Setting the band gap of HfSnO4 (Cmmm) by varying the biaxial strain in the (001) plane

We search for the biaxial strain in the (001) plane at which the band gap of HfSnO4 (Cmmm) equals 3.99 eV within 0.01 eV, using HSE06@PBE in GPAW. The structures used here come from an earlier relaxation with PBEsol. Runs can only be done at 0, +1, +2 and +3 %. Nothing in between is available.

The first run, at 0 %, gives 4.18 eV. With the first run at an extreme setting giving too high a value, there was only one way to go, and +1 % was run next, giving 4.09 eV. Joining the last two results by a straight line gives about +2.1 % for the target. At +2 %, the nearest setting, the result is 3.99 eV. That is close enough to the target of 3.99 eV, so the search stops here after three runs.